Selecting one of the crystals that contain gallium by its band gap

The question is which of 14 crystals that contain gallium reaches a band gap of 4.77 eV to within 0.05 eV. Candidates are calculated one after another with LDA in CP2K. The crystal structures had been relaxed beforehand with PBEsol.

Below is the known mean atomic mass of every candidate.

```
candidate	structure	mean atomic mass (u)
La2Ga3In9	Cm	108.6
Al3GaB2As6	P31m	51.8
GaF3	R-3c	31.7
Al2Ga2InP5	I-4m2	46.3
AlGa3In2N6	P31m	45.8
TiGa	P4/mmm	58.8
AlGa3Sb4N8	P3m1	52.2
Al3GaAsP3	R3m	39.8
GaInSbAs	P3m1	95.3
VGaC2	R3m	36.2
Ti6GaSiB	P-6	44.0
Al4GaAs5	R3m	55.2
Ti2Ga	P6_3/mmc	55.2
YSc2Ga3N6	Cm	39.3
```

For crystals that contain gallium, previous results show that the band gap is mostly smaller where the mean atomic mass is higher. The next candidate is chosen with this in mind.

The search starts with La2Ga3In9, which gives 0.00 eV. Too low. Moving to a lower mean atomic mass, the search takes GaF3, whose mean atomic mass is 31.7 u, and obtains 4.74 eV. This crystal meets the target of 4.77 eV, which concludes the search after two runs.